### Sheets that contain germanium: selection by minimum direct gap

Among 11 sheets that contain germanium, we look for one with a minimum direct gap of 2.808 eV ± 0.070 eV. Candidates are calculated one by one with r2SCAN+rVV10 in VASP. Earlier calculations give the mean nearest-neighbour distance of each candidate:

\begin{tabular}{lrr}
\hline
candidate & form & mean nearest-neighbour distance (Å) \\
\hline
GeSn2Se3S3 & 2 layers & 2.54 \\
GeSn2Se6 & 2 layers & 2.61 \\
GeSb2S4 & single layer & 2.64 \\
GeSb2Te4 & single layer & 2.96 \\
GeSb2Se4 & single layer & 2.76 \\
Sc2Ge2Se5 & 2 layers & 2.71 \\
InGeSbTe4 & single layer & 2.94 \\
GeO & single layer & 2.06 \\
GeS & 2 layers & 2.42 \\
GeSnS3 & single layer & 2.29 \\
Ge2TeSe & 2 layers & 2.63 \\
\hline
\end{tabular}

Since earlier results for sheets that contain germanium mostly pair a larger mean nearest-neighbour distance with a smaller minimum direct gap, the search is guided by the mean nearest-neighbour distance.

1. GeSb2Se4 is calculated first and gives 0.531 eV.
2. The result is below the target. A smaller mean nearest-neighbour distance is needed, so GeO (2.06 Å) comes next and gives 2.762 eV.

With this result the target 2.808 eV is met, and this crystal is the answer.